Using LDA in CP2K 2026.2, I searched for the biaxial strain in the (001) plane at which GaAgSeS (I2_12_12_1) has a volume per atom of 21.755 Å³, within 0.020 Å³. My runs can be set up at -3, -2, -1 and 0 % and nowhere else.

At 0 %, the first run gives 22.008 Å³. So far the value is too high. Since stretching a crystal usually gives it more volume, I moved to -2 %, which gives 21.745 Å³. With this result the search is finished, after two runs in total. Between the runs, an interpolation puts exactly 21.755 Å³ at about -1.92 %.